# Search among crystals that contain thallium for a set volume per atom

Target: a volume per atom of 16.6 Å³, within 0.2 Å³, for one of 8 crystals that contain thallium. Calculations are done one at a time with PET-OMAD-S in UPET 0.3.1. The mean atomic mass, already known, is listed for each candidate:

| candidate | structure | mean atomic mass (u) |
|---|---|---|
| TlAgSe | Pnma | 130.41 |
| TlCN2 | P6_3/mmc | 61.10 |
| LuTl3 | Cu3Au type | 197.03 |
| AlTl5Bi6 | I4/mmm | 191.90 |
| TlSbSe2 | R-3m | 121.02 |
| Ga2Tl2TeSe2S | Fmm2 | 108.23 |
| TlBi | R-3m | 206.68 |
| Tl3BiSe3 | R3m | 151.29 |

Among crystals that contain thallium, a higher mean atomic mass mostly goes with a larger volume per atom, according to earlier results. The choice follows this.

For TlSbSe2, taken first, the volume per atom is 27.4 Å³.

Since the value is too high, a crystal with a lower mean atomic mass is chosen next. This is TlCN2, with 61.10 u, and it gives 16.5 Å³.

It meets the target of 16.6 Å³. This is the crystal sought.